# Screening of crystals of space group R3m that contain sulfur for a given maximum zone-centre phonon frequency without LO shift

Which of 11 crystals of space group R3m that contain sulfur has a maximum zone-centre phonon frequency without LO shift of 423.3 cm⁻¹, within 5.0 cm⁻¹? Maximum zone-centre phonon frequency without LO shift is calculated for one candidate at a time with Stillinger-Weber in LAMMPS 22 Jul 2025.

Table: mean nearest-neighbour distance per candidate, from earlier calculations.

\begin{tabular}{lr}
\hline
candidate & mean nearest-neighbour distance (Å) \\
\hline
Zn3Cd2Se4S & 2.456 \\
Zn5SeS4 & 2.352 \\
Hg7Se3S4 & 2.560 \\
Cd7SeS6 & 2.530 \\
Zn7Se3S4 & 2.375 \\
Cd7Se3S4 & 2.547 \\
Zn3Hg2Se4S & 2.459 \\
Zn7Se2S5 & 2.360 \\
Zn3Hg5Se7S & 2.524 \\
Cd5TeSeS3 & 2.564 \\
Zn2TeS & 2.440 \\
\hline
\end{tabular}

In earlier results for crystals of space group R3m that contain sulfur, mean nearest-neighbour distance and maximum zone-centre phonon frequency without LO shift mostly move in opposite directions: a larger mean nearest-neighbour distance means a lower maximum zone-centre phonon frequency without LO shift. This informs which candidate is tried.

The search starts with Cd7SeS6, which gives 379.5 cm⁻¹. Too low. Next candidate with a smaller mean nearest-neighbour distance: Zn3Cd2Se4S (2.456 Å), result 422.9 cm⁻¹. This is the crystal being searched for, and the search ends.